**Choosing the share of S replaced by Te that gives SrS (rock salt) a target lattice parameter a**

Let us find the share of S replaced by Te at which SrS (rock salt) reaches a lattice parameter a of 6.34 Å, to within 0.03 Å. We try settings one at a time, calculating each with Quantum ESPRESSO at the PBEsol level. For this exercise, a calculation can be done at 0, 25, 50, 75 and 100 %, but not in between or beyond these values.

Our first try is at 0 %, and it comes out at 5.97 Å.

We began at one end of the range and got a value below the target. The search can only continue in one direction now. Trying 50 % gives 6.33 Å.

This is within the tolerance, so the search ends here.